The question for Ba2ZrTiO6 (P4/mmm) is which strain along [110] under uniaxial stress puts its volume per atom at 13.920 Å³, allowing 0.010 Å³ either way. We find out with PET-MAD-S 1.6 calculations in UPET 0.3.1. Only the settings 0, +1, +2 and +3 % were available for the calculations.

Our first run is at +3 %, and it comes out at 13.999 Å³. The value so far is too high. Since stretching a crystal usually gives it more volume, the next setting should lie on the side that corrects this, so we try +1 %, which gives 13.846 Å³.

Going by a straight line through the last two runs, the target lies at about +2.0 %. So the next run is at +2 %, the nearest possible setting, which gives 13.922 Å³. With this result inside the tolerance, we can stop the search.